### Finding the strain along [001] under uniaxial stress that gives BaSnO3 (cubic perovskite) the wanted density

At which strain along [001] under uniaxial stress does the density of BaSnO3 (cubic perovskite) reach 7.20 g/cm³, within 0.01 g/cm³? I ran r2SCAN calculations in the unnamed code to find out. The runs are limited to the following settings: -1, 0, +1 and +2 %.

Run 1 at +1 % comes out at 7.12 g/cm³. The value so far is too low. Since stretching a crystal usually lowers its density, the next run goes to -1 %, which gives 7.20 g/cm³. Good enough. The search ends here, after two runs in total.